Calculations with MACE-MPA-0 in MACE are used to find a share of Te replaced by Se for GeTe (R3m). At that setting, the lattice parameter c should equal 10.7247 Å within 0.0200 Å. Runs are possible at 0, 25, 50, 75 and 100 %, and at no other setting.

At 100 %, the starting point, the value is 10.3769 Å. The value from the first run is too low. That run used the outermost setting, so nothing lies further in that direction. We therefore turn to 75 %, and obtain 10.6681 Å.

Progress was made, but not enough. Moving further, to 50 %, we obtain 10.7149 Å. This is within the tolerance. No further run is needed.